### Screening crystals that contain manganese for a target formation energy

Which of 10 crystals that contain manganese has a formation energy of −1.993 eV/atom, within 0.070 eV/atom? The formation energy is calculated with PBE in Quantum ESPRESSO, one candidate at a time. Below, each candidate is listed with its mean atomic mass, which is known beforehand.

<table>
<tr><th>candidate</th><th>structure</th><th>mean atomic mass (u)</th></tr>
<tr><td>MnInO3</td><td>P6_3/mmc</td><td>44</td></tr>
<tr><td>HfVMnOs</td><td>F-43m</td><td>119</td></tr>
<tr><td>Mn6NiIrN2</td><td>Fm-3m</td><td>61</td></tr>
<tr><td>MnCoP</td><td>P-62m</td><td>48</td></tr>
<tr><td>MnRuP2</td><td>Pmc2_1</td><td>54</td></tr>
<tr><td>Ba2MnSnO6</td><td>P-3m1</td><td>54</td></tr>
<tr><td>CaMn2Ge2</td><td>I4/mmm</td><td>59</td></tr>
<tr><td>Mn4ZnO8</td><td>C2/m</td><td>32</td></tr>
<tr><td>RbLaMn4As4</td><td>C2/m</td><td>74</td></tr>
<tr><td>MgMnO2</td><td>P3m1</td><td>28</td></tr>
</table>

The choice is guided by earlier results for crystals that contain manganese, in which a higher mean atomic mass mostly comes with a higher formation energy.

We begin with Mn4ZnO8. Its formation energy comes out as −1.591 eV/atom. The value exceeds the target, which points to a crystal with a lower mean atomic mass. MgMnO2 has 28 u, and its calculation gives −1.952 eV/atom. Since this result lies within the tolerance, this crystal is the one sought.